This entry records a search among 8 crystals of space group F-43m for a minimum direct gap of 1.070 eV, within 0.200 eV. I run r2SCAN in the unnamed plane-wave code for one candidate at a time.

The formation energy of each candidate is known from earlier calculations:

\begin{tabular}{lr}
\hline
candidate & formation energy (eV/atom) \\
\hline
SiSn6O8 & -1.672 \\
BaNaHfBiO6 & -2.420 \\
LiScCo4Se8 & -0.646 \\
LiIn5Se8 & -0.785 \\
SiGe6O8 & -1.526 \\
CsLiMoO4 & -2.325 \\
ZrSiO4 & -3.198 \\
SiPb6O8 & -1.609 \\
\hline
\end{tabular}

For crystals of space group F-43m, earlier results suggest that the minimum direct gap is mostly smaller when the formation energy is higher. I pick the next candidate with this in mind.

1. For BaNaHfBiO6, the first candidate, I get 2.080 eV.
2. The result is too high. Next is SiSn6O8, whose formation energy is higher at −1.672 eV/atom, and it gives 2.070 eV.
3. That is too high, so I take a crystal with a higher formation energy: SiGe6O8, with −1.526 eV/atom. It gives 2.974 eV.
4. The result for SiGe6O8 moved away from the target, against the rule of thumb, so the formation energy is not all that counts. I continue the search. To bring the value down I go to a higher formation energy: LiScCo4Se8 at −0.646 eV/atom gives 1.102 eV.

I stopped here, since this crystal fits the target of 1.070 eV.